Tuning the density of Zn3BiP (Pmm2) by biaxial strain in the (001) plane

This search seeks the biaxial strain in the (001) plane for which Zn3BiP (Pmm2) has a density of 6.652 g/cm³, with a tolerance of 0.005 g/cm³. Each run is a PBEsol calculation performed in GPAW. Within this study, a crystal can be evaluated at 0, +0.8, +1.6 and +2.4 % only.

The first run, at 0 %, gives 6.748 g/cm³. So far the value is too high. It is known that stretching a crystal usually lowers its density. The search therefore moves to +1.6 %, and the result is 6.685 g/cm³.

A linear estimate from the last two runs places the target near +2.44 %. The closest setting available is +2.4 %, which yields 6.649 g/cm³. This value satisfies the tolerance, and the search therefore ends.

The complete set of runs, arranged in the order in which they were made, is given in the table below.

```
strain (%),density (g/cm³)
0,6.748
1.6,6.685
2.4,6.649
```